To find which of 12 sheets that contain bismuth has an electron affinity of 4.20 eV within 0.05 eV, we run r2SCAN+D3(BJ) calculations in VASP, one candidate at a time. All calculations start from structures that had already been relaxed with PBE+D3(BJ). The table below summarizes what earlier calculations give for the band gap of each candidate.

\begin{tabular}{lrr}
\hline
candidate & form & band gap (eV) \\
\hline
Bi2TeSe2 & single layer & 1.5 \\
Bi2Sb4Te3Se6 & single layer & 1.1 \\
BiSbI6 & single layer & 2.6 \\
BiSbTeSe2 & single layer & 1.2 \\
Bi2Se3 & 3 layers & 0.6 \\
Bi2S2O & single layer & 1.2 \\
Bi4Se3S3 & 2 layers & 0.8 \\
InBiSe3 & 2 layers & 0.7 \\
Bi2S3 & parallel, S over Bi & 1.1 \\
Bi2Te3 & single layer & 1.4 \\
BiSbBr6 & 2 layers & 2.7 \\
Bi2Te2Se & 3 layers & 0.5 \\
\hline
\end{tabular}

The choice is guided by earlier results for sheets that contain bismuth: those whose band gap is larger mostly have an electron affinity that is smaller.

First up is Bi2S3, which gives 5.21 eV. Too high, so a larger band gap is called for. The next choice is BiSbBr6, at 2.7 eV, and it yields 4.18 eV. So this crystal is the one sought, found in two runs.